Which of 12 crystals of three elements has a band gap of 0.7 eV, within 0.1 eV? We calculate the band gap for one candidate at a time. Each run uses PBEsol in ABINIT.

The mean nearest-neighbour distance of each candidate was calculated earlier. The next table gives these values.

```
candidate	structure	mean nearest-neighbour distance (Å)
KAgF4	I4/mcm	2.047
In2BP3	P3m1	2.259
LiGaO2	P4_12_12	1.861
SnPb3C2	P-3m1	2.118
GaInO3	P6_3/mmc	1.991
NaClO3	P2_1/m	1.687
Al3GaSb4	P-43m	2.659
SiSnS	P4/nmm	2.632
In4SeS3	Pm	2.543
LiGaO2	Pna2_1	1.878
Al2GaSb3	I-4m2	2.659
VAlC2	P6_3mc	1.905
```

Earlier data on crystals of three elements help here. In these, the band gap is mostly smaller where the mean nearest-neighbour distance is larger. This tells us which candidate to try.

First comes Al3GaSb4. The calculated band gap is 0.4 eV. The last result is too low. We therefore try SiSnS, whose mean nearest-neighbour distance of 2.632 Å is smaller. This gives 0.0 eV. The result for SiSnS moved away from the target. This goes against the rule of thumb. So the mean nearest-neighbour distance is not all that counts. We continue the search. We are below the target. Next is In4SeS3, with a smaller mean nearest-neighbour distance of 2.543 Å. Its result is 0.7 eV. The value agrees with 0.7 eV within the tolerance. So this crystal is the one we wanted.